The task is to find the pressure that puts the lattice parameter c of TaSbO5 (I4mm) at 9.327 Å, with a tolerance of 0.020 Å. We calculate with PBE, using VASP. The available settings are 0, 1.5, 3, 4.5 and 6 GPa. There are no runs at any other setting.

First run, at 4.5 GPa: 9.052 Å.

Current value: too low. The physics says that pressure usually shortens the lattice parameters, so the next setting is 3 GPa, and it yields 9.141 Å.

A linear estimate from the last two runs gives about −0.1 GPa. The closest available setting is 0 GPa, and it gives 9.315 Å.

That is close enough to 9.327 Å, within the tolerance, so the search ends after three runs.